The biaxial strain in the (100) plane that gives Ba2CuHgO4 (P4/mmm) a chosen volume per atom

The aim is to find the biaxial strain in the (100) plane at which the volume per atom of Ba2CuHgO4 (P4/mmm) reaches 19.616 Å³, within 0.030 Å³. Calculations with PET-OMat-S in UPET answer this. Only the settings 0, +0.8, +1.6 and +2.4 % were available for the runs.

The first run, at 0 %, gives 18.970 Å³. The result so far is too low. It is known that stretching a crystal usually gives it more volume. The next run therefore uses +1.6 %. It gives 19.393 Å³. The last two runs suggest, on a straight line, a setting of about +2.44 %. The closest available choice is +2.4 %, which gives 19.624 Å³. The result falls within the tolerance. In total, the search took three runs.